Finding the biaxial strain in the (001) plane that gives Ga3AlN4 (P-43m) a target maximum zone-centre phonon frequency without LO shift

For Ga3AlN4 (P-43m), we look for the biaxial strain in the (001) plane that gives a maximum zone-centre phonon frequency without LO shift of 679.15 cm⁻¹ within 2.00 cm⁻¹, using PBEsol calculations in VASP 6.6.1. We restrict the calculations to the settings -2, -1, 0, +1 and +2 %, since the setup admits no others.

At +1 %, the first calculation yields 686.25 cm⁻¹. The result exceeds the target. We test 0 % to learn which way the value moves and get 692.98 cm⁻¹. Drawing a straight line through the last two results, we expect the target at about +2.1 %. The run at +2 %, the nearest setting, yields 680.04 cm⁻¹. With this result inside the tolerance around the target of 679.15 cm⁻¹, the search concludes after three runs.

We collect every run from the steps above in the following table, in the order of execution.

| strain (%) | max. phonon at Γ, no LO shift (cm⁻¹) |
|---|---|
| 1 | 686.25 |
| 0 | 692.98 |
| 2 | 680.04 |